# Finding the shear strain between [010] and [001] for a target mean nearest-neighbour distance in HfTiN2 (Pmmn)

We look for the shear strain between [010] and [001] at which HfTiN2 (Pmmn) has a mean nearest-neighbour distance of 2.178 Å. A deviation of up to 0.002 Å is accepted. The calculations use SevenNet-l3i5 in SevenNet 0.13.0. The only settings that can be computed are 0, +1.2, +2.4 and +3.6 %.

The first setting tried is 0 %. The calculation gives 2.198 Å. With the starting setting at the edge of what is available and its result above the target, the search can only proceed in one direction. It moves to +2.4 %, where the calculation returns 2.177 Å. This is within the tolerance of the target. The search stops here.